The question was which of 14 crystals that contain gallium would give a band gap of 4.56 eV, with a tolerance of 0.10 eV. Candidates were calculated one after the other with LDA in Quantum ESPRESSO 7.5. All structures used here had first been relaxed with r2SCAN. Before the search, the mean atomic mass of every candidate was already known. The values are listed here.

| candidate | mean atomic mass (u) |
|---|---|
| GaInBN3 (Imm2) | 39.6 |
| AlGaPN (Cm) | 35.4 |
| Nb3Ga (Pm-3n) | 87.1 |
| GaInSb2 (R3m) | 107.0 |
| Ga4AsP3 (Pm) | 55.8 |
| ScAlGa2In4O12 (P1) | 43.1 |
| Al5GaSb6 (P-4m2) | 77.9 |
| GaSnTe2 (P4/mmm) | 110.9 |
| ScAl2Ga3N6 (Cm) | 32.7 |
| AlGaCu2S4 (I-4) | 44.0 |
| Mg2Al3GaO8 (R-3m) | 23.4 |
| AlGa4In3Sb8 (Pm) | 101.5 |
| Ga4SbAs3 (P-43m) | 78.2 |
| AlGaInP3 (P3m1) | 50.7 |

The choice of the next candidate followed earlier results for crystals that contain gallium, in which a higher mean atomic mass was mostly accompanied by a smaller band gap. We started with Nb3Ga, which gave 0.00 eV. The result was below the target, and we moved to a lower mean atomic mass with ScAl2Ga3N6 (32.7 u), which gave 2.76 eV. With the result too low, we chose Mg2Al3GaO8, whose mean atomic mass of 23.4 u was lower. Its calculation gave 4.50 eV. This was the crystal in question, found after three runs.